**Finding the biaxial strain in the (100) plane that gives Ti2N (I4_1/amd) a chosen mean nearest-neighbour distance**

We asked at which biaxial strain in the (100) plane the mean nearest-neighbour distance of Ti2N (I4_1/amd) reaches 2.015 Å, to within 0.002 Å, and answered this with PET-OMAD-S calculations in UPET. The setting can take only the values -3, -2, -1 and 0 %, and no other values were available for the calculations.

A first run at 0 % gives 2.029 Å. Our value is too high. We know that stretching a crystal usually moves its atoms apart, so the next setting to try is -2 %, and it yields 2.014 Å. The run at -2 % gives 2.014 Å, which is close enough to 2.015 Å. This took two runs in all. Between the runs, an interpolated estimate for exactly 2.015 Å is about -1.87 %.